Among 11 films with (100) faces, we seek one with an ionisation energy of 4.99 eV ± 0.10 eV, computing candidates in turn with LAK using VASP 6.6.1. The underlying crystal structures were obtained by relaxation with PBE.

Each candidate's band gap, taken from earlier calculations, is listed in the table.

| candidate | crystal structure | film | band gap (eV) |
|---|---|---|---|
| MgSiN2(100) | Pna2_1 | 13.3 Å | 2.6 |
| ZrO2(100) | – | 9 Å, Zr at the surface | 3.4 |
| Nb2O5(100) | C2/m | 19.4 Å | 1.9 |
| In5Sb3As2(100) | I-4m2 | 4.6 Å | 1.2 |
| CaPbO2(100) | Pmma | 4.9 Å | 2.5 |
| YTeF(100) | P4/nmm | 12.2 Å | 1.3 |
| In3Sb2As(100) | I-4m2 | 9.2 Å | 0.9 |
| SiO2(100) | P4_32_12 | 10.2 Å | 2.6 |
| TiO2(100) | C2/m | 5.9 Å | 3.8 |
| AlGa2As3(100) | I-4m2 | 6.1 Å | 0.8 |
| MgSiO3(100) | C2/m | 12.6 Å | 5.3 |

Earlier results for films with (100) faces show that a larger band gap mostly goes with a higher ionisation energy, which guides the choice.

The calculation begins with MgSiO3(100) and yields 8.13 eV.

This is too high, so a crystal with a smaller band gap follows: CaPbO2(100) (2.5 eV), giving 3.81 eV.

The linear estimate is a band gap of about 3.3 eV. ZrO2(100), whose band gap is 3.4 eV, comes nearest and gives 5.41 eV.

The result exceeds the target. Next is MgSiN2(100), with a smaller band gap of 2.6 eV, which yields 4.98 eV.

This crystal is the one sought, and the search ends.